Ru3PbO8 (Cmmm): finding the biaxial strain in the (001) plane that gives a target mean nearest-neighbour distance

At which biaxial strain in the (001) plane does the mean nearest-neighbour distance of Ru3PbO8 (Cmmm) come to 1.9716 Å, within 0.0006 Å? This is determined here by calculations with PBE, carried out in GPAW. Runs can be performed at -1.5, -1, -0.5 and 0 %, and at no settings in between.

A first calculation at 0 % returns 1.9839 Å. At this point the result is too high. It is known that stretching a crystal usually moves its atoms apart. This points the search toward −0.5 %, where the value is 1.9798 Å. A linear estimate from the last two results places the target near −1.50 %, so the next run is at −1.5 %, the closest available setting. It yields 1.9714 Å. The result lies within the tolerance, and the search is complete after three runs.